For Cu2SiS3 (Cmc2_1), the biaxial strain in the (010) plane is sought at which the minimum direct gap comes to 1.59 eV, with a tolerance of 0.01 eV. Each run uses r2SCAN+D3(BJ) as implemented in the unnamed code. Geometries were taken from a prior relaxation with r2SCAN. The available runs are restricted to the settings 0, +0.75, +1.5 and +2.25 %.

A first calculation at 0 % gives 1.76 eV. Because the initial run was made at the extreme setting and its value was too high, the search could continue in one direction only. At +0.75 % the value is 1.71 eV. A linear estimate from the last two runs places the target near +2.55 %. The closest setting available, +2.25 %, yields 1.59 eV. With this result the target of 1.59 eV is met within the tolerance, and the search ends.